# A search of crystals of two elements for a given density of states near the Fermi level

Among 10 crystals of two elements, one is to be found whose density of states near the Fermi level equals 1.3 states/eV per atom within a tolerance of 0.1 states/eV per atom. The candidates are calculated one after another, with RPBE+SOC in Elk 10.4.9. All structures used here had been relaxed beforehand, with PBE.

For all candidates, the mean atomic mass is known in advance. The values are as follows.

```json
[
  {"candidate": "CdPt3", "structure": "Cu3Au type", "mean atomic mass (u)": 174},
  {"candidate": "Fe3Si", "structure": "Fm-3m", "mean atomic mass (u)": 49},
  {"candidate": "AlPt3", "structure": "Cu3Au type", "mean atomic mass (u)": 153},
  {"candidate": "InPt3", "structure": "Cu3Au type", "mean atomic mass (u)": 175},
  {"candidate": "Mo3Si", "structure": "Fm-3m", "mean atomic mass (u)": 79},
  {"candidate": "Ru3Si", "structure": "Fm-3m", "mean atomic mass (u)": 83},
  {"candidate": "GaPt3", "structure": "Cu3Au type", "mean atomic mass (u)": 164},
  {"candidate": "FePt", "structure": "CsCl type", "mean atomic mass (u)": 125},
  {"candidate": "FeNi", "structure": "CsCl type", "mean atomic mass (u)": 57},
  {"candidate": "Pt3Sn", "structure": "Cu3Au type", "mean atomic mass (u)": 176}
]
```

For crystals of two elements, earlier results indicate that the density of states near the Fermi level is mostly lower where the mean atomic mass is higher. This trend is used in choosing the next candidate. The search is begun with CdPt3, for which 0.9 states/eV per atom is obtained. As the result is too low, FePt is taken next, its mean atomic mass of 125 u being lower. The calculation gives 1.3 states/eV per atom. Since the target of 1.3 states/eV per atom is met within the tolerance, this crystal is taken as the answer.